Problem: at which strain along [110] under uniaxial stress does the volume per atom of Mn2In8CuAu (P422) reach 20.84 Å³, within 0.02 Å³? We answer this with calculations using PET-OMat-S in UPET 0.3.1. Only the settings -2, -1, 0, +1 and +2 % are available for the calculations.

Start with a run at -2 %. This gives 20.61 Å³.
Physics helps here: stretching a crystal usually gives it more volume. The current value is too low. So we move to -1 %. Its result is 20.68 Å³.
We draw a straight line through the last two results. It meets the target near +1.3 %. We run at +1 %, the closest setting, and get 20.83 Å³.
That is close enough to 20.84 Å³. No further run is needed.